Using PBEsol in VASP 6.6.1, the in-plane stress of SiC (R3m) is calculated at several values of the biaxial strain in the (0001) plane until it comes to 9.33 GPa, within 1.00 GPa. The calculations are limited to -1.6, -0.8, +0.8 and +1.6 %, and no other settings are possible.

Starting at -0.8 %, the value comes out as -4.94 GPa. So far the result is too low. From physics we know that more stretching needs more tensile stress. Following that, the next run is at +1.6 %, which gives 8.94 GPa. Since this lies within the tolerance, the setting is accepted and the search ends.